The target is a mean nearest-neighbour distance of 1.930 Å for LuAlO3 (R3c), with a tolerance of 0.001 Å. The setting varied is biaxial strain in the (0001) plane, and each point is calculated with PBEsol in VASP. The accessible settings are limited to -0.8, 0, +0.8 and +1.6 %.

We start at 0 % and obtain 1.939 Å. The value so far is too high. Since stretching a crystal usually moves its atoms apart, the next run uses -0.8 %, which gives 1.930 Å. With the result this close to 1.930 Å, within the tolerance, no further runs are needed. The search took two runs.